Determination of the biaxial strain in the (0001) plane required for a target band gap in ScInO3 (R32)

Calculations at the PBE level with SIESTA 5.4.2 were used to find the biaxial strain in the (0001) plane for which the band gap of ScInO3 (R32) equals 2.35 eV to within 0.02 eV. The available settings are restricted to 0, +1, +2 and +3 %.

At 0 %, a value of 2.59 eV was obtained. The first run sat at the edge of the available settings and exceeded the target. The search therefore moved inward to +1 %, where the result was 2.47 eV.

Linear estimation from the last two runs gives approximately +2.0 %. The calculation was therefore performed at +2 %, the nearest setting available, and gave 2.34 eV. This result agrees with the target within the tolerance, so that no further runs were required.

The runs described above are summarized below in chronological order.

```
strain (%)	band gap (eV)
0	2.59
1	2.47
2	2.34
```